A target minimum direct gap among crystals that contain aluminium

Among 12 crystals that contain aluminium, we look for one whose minimum direct gap is 4.26 eV, to within 0.10 eV. Each candidate is calculated in turn with LDA, using VASP 6.6.1.

Earlier calculations give the formation energy of every candidate. These values are collected in the following table.

```
candidate,structure,formation energy (eV/atom)
Al2GaInO6,P-3m1,-2.7291
AlGaIn2O6,Cm,-2.2712
Al2GaAs3,I-4m2,-0.4150
Al5As4P,I-4,-0.4933
Al5SbAs2P2,R3m,-0.4116
Al2CS,P3m1,-0.5107
GaAlN2,Cm,-1.2724
Al2SbAs,Pmn2_1,-0.2799
AlGaIn2O6,P-6m2,-2.3897
La2ScAlO6,R-3,-3.8473
AlGaSbAs,R3m,-0.2439
Sc3AlO6,R-3,-3.7804
```

Among crystals that contain aluminium, a higher formation energy has mostly gone together with a smaller minimum direct gap in earlier results, and the search makes use of this.

First we calculate Al5SbAs2P2, which gives 0.71 eV. Since the value is too low, the next candidate is La2ScAlO6, with a lower formation energy of -3.8473 eV/atom. Its result is 4.42 eV. A straight line through the last two points meets the target at a formation energy of about -3.6991 eV/atom. The nearest candidate left, Sc3AlO6 with -3.7804 eV/atom, gives 4.22 eV. This is the crystal we sought: Sc3AlO6, with 4.22 eV, found after three runs.